Search over the biaxial strain in the (001) plane for a desired band gap of GeSnO4 (P2_1/c)

We want to find the biaxial strain in the (001) plane at which GeSnO4 (P2_1/c) has a band gap of 0.510 eV, allowing a tolerance of 0.006 eV. The calculations use revPBE+D3 in SIESTA. These calculations start from structures that had previously been relaxed with PBE. We were able to run the calculations at -0.5, 0, +0.5 and +1 %, and at no other settings.

At +0.5 %, the starting point, the result is 0.543 eV. This is too high, and a single run does not show which way to go. A second run at +1 % gives 0.508 eV. Since this matches the target of 0.510 eV within the tolerance, no further runs are needed.